The density of KFe2S6 (Fd-3m) is to be brought to 3.52 g/cm³, within 0.02 g/cm³, by choosing the pressure. The calculations use VASP 6.6.1 with PBE. Calculations can be done at 0, 2, 4 and 8 GPa and at no other setting.

Starting at 0 GPa, the result is 3.05 g/cm³. It is known that pressure raises the density. With the current value too low, the search continues at 2 GPa, which yields 3.19 g/cm³. A linear estimate from the last two runs puts the target at about 6.7 GPa. The nearest available setting, 8 GPa, gives 3.53 g/cm³. With this value the target of 3.52 g/cm³ is met, and no further run is needed.